Which of these 11 crystals of space group Pmmn reaches a maximum zone-centre phonon frequency without LO shift of 587.10 cm⁻¹ within 20.00 cm⁻¹? Running them in turn with PET-OMAD-S in UPET 0.3.1.

Mean atomic mass for all candidates, known beforehand:

\begin{tabular}{lr}
\hline
candidate & mean atomic mass (u) \\
\hline
ScTaAlAs & 81.95 \\
InBi & 161.90 \\
HfTiN2 & 63.59 \\
Ag2PdSn & 110.22 \\
HfNb3Si4 & 71.19 \\
MgHgO2 & 64.22 \\
ScTaCdAs & 103.31 \\
ZrTiGe2 & 71.09 \\
ScTaZnAs & 91.55 \\
ZrTiC2 & 40.78 \\
ZrHfN2 & 74.43 \\
\hline
\end{tabular}

Among crystals of space group Pmmn, earlier results link a higher mean atomic mass to a lower maximum zone-centre phonon frequency without LO shift in most cases. The choice follows this.

Started with ScTaZnAs. Got 316.43 cm⁻¹. This is below the target, so a crystal with a lower mean atomic mass is next: ZrTiC2, with 40.78 u. It gives 680.09 cm⁻¹. Linear estimate: mean atomic mass near 53.76 u. Nearest remaining candidate is HfTiN2, at 63.59 u. Got 580.21 cm⁻¹. This crystal is the one we wanted. Search done after three runs.